For CrSiTe3 (single layer), the share of Te replaced by S is adjusted until the calculated maximum atomic spin moment lies within 0.008 μB of 3.124 μB. All runs use rSCAN in VASP 6.6.1. The atomic positions and cell shapes come from an earlier relaxation with PBE. Calculations are available only at the following settings: 0, 16.7, 66.7, 83.3 and 100 %.

Run 1: at 100 %, result 3.054 μB. With 66.7 %, the next run gives 3.145 μB. This setting was chosen because the first run, made at the outermost available setting, gave a value below the target, which leaves settings on one side only. The target lies between the results at 66.7 % and 100 %, so the next run is at 83.3 %, between the two. It gives 3.107 μB. No available setting meets the tolerance. The target 3.124 μB lies between the results for 66.7 % and 83.3 %, which are neighbouring settings, but neither result is close enough. The closer of the two is 83.3 %, with 3.107 μB. Linear interpolation between the two results reaches the target at about 76 %.